Calculations with MACE-MPA-0, run in MACE, are used here to find which of 13 silver-doped crystals has a substitution energy of 3.7 eV, within a tolerance of 0.1 eV, testing one candidate at a time.

Earlier calculations already provide the distance to the site's neighbours of each candidate, as listed below.

```
candidate	crystal structure	defect	mean distance to neighbours (Å)
SrLi4S2Br2	P4/mmm	Ag-doped, cell of 36 atoms	2.40
CuPt	R-3m	Ag-doped, cell of 32 atoms	2.73
SrNi2Ge	P6_3/mmc	Ag-doped, cell of 32 atoms	2.62
MgZn5O6	Cm	Ag-doped, cell of 36 atoms	2.28
KZnF3	cubic perovskite	Ag-doped, cell of 40 atoms	2.24
SrYPb6	Fm-3m	Ag-doped, cell of 32 atoms	3.43
MoN	P6_3/mmc	Ag-doped, cell of 32 atoms	2.29
Cu5Au2Pd	P4/mmm	Ag-doped, cell of 32 atoms	2.72
Zn2Cd2HgS5	R3m	Ag-doped, cell of 40 atoms	2.56
Ni4Si3Ge	R3	Ag-doped, cell of 32 atoms	2.70
YZnGaO4	R3m	Ag-doped, cell of 28 atoms	2.27
CdGeAs2	I-42d	Ag-doped, cell of 40 atoms	2.59
NiRuSi4	P4/mmm	Ag-doped, cell of 24 atoms	2.63
```

In earlier results for silver-doped crystals, the distance to the site's neighbours and the substitution energy have mostly moved in opposite directions, so that a larger distance to the site's neighbours meant a lower substitution energy. The search follows this trend.

Starting with Ag-doped SrLi4S2Br2, we find a substitution energy of 1.5 eV.

Since the value falls short, the search moves to Ag-doped KZnF3, whose distance to the site's neighbours of 2.24 Å is smaller. It gives 3.8 eV.

With this, the target of 3.7 eV is met within the tolerance, and the search among the crystals is over.